## TaWN2 (Pmm2): reaching a target mean nearest-neighbour distance by varying the biaxial strain in the (001) plane

At which biaxial strain in the (001) plane does the mean nearest-neighbour distance of TaWN2 (Pmm2) reach 2.201 Å, within 0.002 Å? We answer this with calculations using PBE in the unnamed plane-wave code. Settings in between cannot be run. The allowed settings are -1.5, -0.75, 0, +0.75 and +1.5 %.

We begin with 0 %. This gives 2.212 Å.

So far the result is too high. Since stretching a crystal usually moves its atoms apart, we move to -0.75 %. The result is 2.202 Å. The value lies within the tolerance. We stop after two runs.